Choosing the pressure at which Cu5W (P6_322) attains a required density

At which pressure does the density of Cu5W (P6_322) reach 11.454 g/cm³, to within 0.040 g/cm³? Calculations with PET-MAD-S 1.6 in UPET 0.3.1 are used to find out. Only the settings 0, 3, 6, 9 and 12 GPa are available for calculation.

The search starts at 0 GPa. The result there is 11.247 g/cm³. So far the result is too low. Given that pressure raises the density, the setting on the side indicated is 3 GPa, and it yields 11.442 g/cm³. The result falls within the tolerance, so no further runs are needed. In all, two runs were made.